**Search over strain along [010] under uniaxial stress for a target mean nearest-neighbour distance of Al3As2P (Cmc2_1)**

At which strain along [010] under uniaxial stress does the mean nearest-neighbour distance of Al3As2P (Cmc2_1) come to 2.4262 Å, to within 0.0010 Å? Calculations with PET-OMat-S in UPET are used to find out. Permitted settings for the runs: -1.5, 0, +1.5 and +3 %.

Run 1 at 0 % gives 2.4158 Å. So far the value is too low. It is known that stretching a crystal usually moves its atoms apart. The next setting is therefore +1.5 %, which gives 2.4219 Å.

A linear estimate from the last two points puts the target near +2.6 %. The run at +3 %, the closest available setting, gives 2.4259 Å. This meets the target of 2.4262 Å within the tolerance, and the search stops here.